**Searching crystals of four elements for a wanted maximum zone-centre phonon frequency without LO shift**

Among 12 crystals of four elements, which one reaches a maximum zone-centre phonon frequency without LO shift of 531 cm⁻¹ within 30 cm⁻¹? The maximum zone-centre phonon frequency without LO shift is calculated for a single candidate at a time, using SevenNet-l3i5+D3(BJ) in SevenNet 0.13.0.

For each candidate, the bulk modulus is available from previous calculations and is listed below.

| candidate | bulk modulus (GPa) |
|---|---|
| Sc2AlGaS6 (Cm) | 67.34 |
| Ga3In5Te3Se5 (Cm) | 24.57 |
| TiSnSe3S (P3m1) | 36.69 |
| HfSi2SnO8 (I-4m2) | 211.91 |
| Mg2SiCO6 (R32) | 71.82 |
| AlGaIn2O6 (Cm) | 161.65 |
| LaAgSeO (P3m1) | 65.43 |
| W2Mo2SeS7 (P3m1) | 58.68 |
| GaCu2BSe4 (I-4) | 69.90 |
| GaInCu2O4 (P-6m2) | 149.05 |
| HfTiPb2O6 (Fm-3m) | 174.90 |
| Ti2NiPtGe2 (P-4m2) | 170.57 |

Previous results for crystals of four elements point to a simple trend, in which those with a higher bulk modulus mostly also have a higher maximum zone-centre phonon frequency without LO shift. The choice of candidates follows this trend.

For the first candidate, Sc2AlGaS6, the calculation gives 405 cm⁻¹. Too low, so we move to a higher bulk modulus and try GaCu2BSe4 (69.90 GPa). Its result is 548 cm⁻¹. This crystal meets the target of 531 cm⁻¹ within the tolerance, which ends the search after two runs.